**Locating a prescribed band gap among crystals of space group I4_1md**

A search was undertaken among 14 crystals of space group I4_1md for a band gap of 7.193 eV, within 0.200 eV. Candidates are treated individually, with HSE06@PBE in GPAW. The structures used here were relaxed beforehand with r2SCAN.

The search can draw on the mean atomic mass, which is known for each candidate and listed below.

```
candidate  mean atomic mass (u)
NbRhO4                     43.3
TaAlO4                     45.3
SiGeO4                     27.5
NaLuSeS                    77.2
In2TeS2                    84.3
HfSiO4                     45.1
SiCO4                      17.3
TaRhO4                     58.0
LuAgSeS                    98.5
SnSiO4                     35.1
Al2TeS2                    49.1
Ga2TeS2                    66.2
NbN                        53.5
NaBiSO                     70.0
```

Among crystals of space group I4_1md, earlier results indicate that a higher mean atomic mass mostly goes with a smaller band gap. The selection of candidates is guided accordingly. The first candidate is TaAlO4, whose band gap comes out as 4.600 eV. Because the result is too low, a candidate with a lower mean atomic mass followed, namely SiCO4 with 17.3 u. The calculated value is 7.098 eV. This crystal meets the requirement, and the search is accordingly closed.